# Selecting among crystals of three elements by minimum direct gap

Calculations with vdW-DF-cx in SIESTA determine the minimum direct gap of 12 crystals of three elements, one at a time, until one comes to 1.32 eV, within 0.10 eV. Structures used here come from an earlier relaxation with PBEsol. For each candidate, the mean atomic mass is known in advance:

```
candidate  structure  mean atomic mass (u)
HfGeO4          Cmmm                    53
YAlO3            R-3                    33
MoSiSn        P3_212                    81
InSbO4        P3_121                    50
Zn4CdSe5       I-4m2                    77
HfTiO4      P2_12_12                    48
NbNO          P2_1/c                    41
BaLi4P2     I4_1/amd                    32
Ga3AsP2       Cmc2_1                    58
Y2SO2          P-3m1                    48
Li4GeO4         Cmcm                    18
LiNbO3          C2/m                    30
```

Earlier data on crystals of three elements show that the minimum direct gap is mostly smaller where the mean atomic mass is higher. This holds for crystals of three elements and directs the search.

First, MoSiSn is calculated: 0.36 eV. The result falls short of the target. Zn4CdSe5, whose mean atomic mass is lower at 77 u, follows and gives 1.25 eV. The search ends with this crystal, which meets the target of 1.32 eV after two runs.